# Tuning the mean nearest-neighbour distance of TiSnS4 (P-3m1) by biaxial strain in the (0001) plane

This section asks which biaxial strain in the (0001) plane gives TiSnS4 (P-3m1) a mean nearest-neighbour distance of 2.511 Å, within 0.001 Å, and answers it with PET-MAD-S 1.6+D3(BJ) calculations in UPET 0.3.1. Calculations can be done at 0, +0.8, +1.6 and +2.4 % and at no other setting.

The first value, obtained at 0 %, is 2.497 Å.

It is known that stretching a crystal usually moves its atoms apart. With the current value too low, the search continues at +1.6 %, which yields 2.511 Å.

The run at +1.6 % gives 2.511 Å, which meets the target. The search took two runs.